Among 10 crystals that contain sulfur, which one has a density of 4.6 g/cm³ (within 0.1 g/cm³)? We compute candidates singly with HSE06 in the unnamed code. The candidates and their known mean atomic masses:

| candidate | structure | mean atomic mass (u) |
|---|---|---|
| GaWS4 | C2/m | 63.6 |
| SrMnSO6 | P312 | 30.1 |
| Mg2Cd2Te3S | Cm | 86.0 |
| GaCuSeS | Cc | 61.1 |
| Pb2TeS | Pmmm | 143.5 |
| Li2GaInS4 | I-4 | 40.8 |
| AgGaS2 | I-42d | 60.4 |
| AlGaS5 | I-4 | 36.7 |
| Li2SeC2SN2 | Pm | 22.1 |
| GeSeS | P4/mbm | 61.2 |

Earlier results for crystals that contain sulfur show that those with a higher mean atomic mass mostly have a higher density. We use this to guide the choice.

1. First we compute SrMnSO6 and find a density of 4.3 g/cm³.
2. That is too low, so we take a crystal with a higher mean atomic mass: AlGaS5, with 36.7 u. It gives 2.9 g/cm³.
3. The rule of thumb fails for AlGaS5: its result moves away from the target. The mean atomic mass is not all that counts, and the search continues. Since the value is too low, we choose GaWS4, with a higher mean atomic mass of 63.6 u, and obtain 5.5 g/cm³.
4. A linear estimate from the last two results suggests a mean atomic mass of roughly 54.3 u. The closest remaining candidate is AgGaS2 (60.4 u), which yields 4.6 g/cm³.

With this the target 4.6 g/cm³ is reached, and this crystal is our answer. The search uses four runs.